## Searching crystals of three elements for a target density

The aim is to find, among 10 crystals of three elements, one with a density of 5.61 g/cm³ (tolerance 0.20 g/cm³). Candidates are calculated one by one using PBEsol in Quantum ESPRESSO. Known values of mean atomic mass for all candidates:

```
candidate  structure  mean atomic mass (u)
Al2CoNi          R3m                 42.90
W2MoO9          Cmmm                 50.64
Ga2PN         Pmn2_1                 46.11
TiSiO4        Pmn2_1                 23.32
Pb3Te2Se        C2/m                159.30
Al3In2P5        Imm2                 46.55
Fe3NiP         Pm-3m                 51.44
MgZn3O4           Pm                 35.56
B3PN2           Imm2                 15.24
AlCuPt6       P4/mmm                157.63
```

Earlier work on crystals of three elements suggests that their mean atomic masses and densities mostly rise together, a higher mean atomic mass going with a higher density. That guided the selection here.

A first calculation for Al3In2P5 returns 3.48 g/cm³. The value is below the target, so Fe3NiP is chosen for its higher mean atomic mass of 51.44 u. Its result is 6.32 g/cm³. Too high. Moving to a lower mean atomic mass, the search takes W2MoO9, at 50.64 u, which returns 5.64 g/cm³. This crystal meets the target within the tolerance, and the search finished after three runs.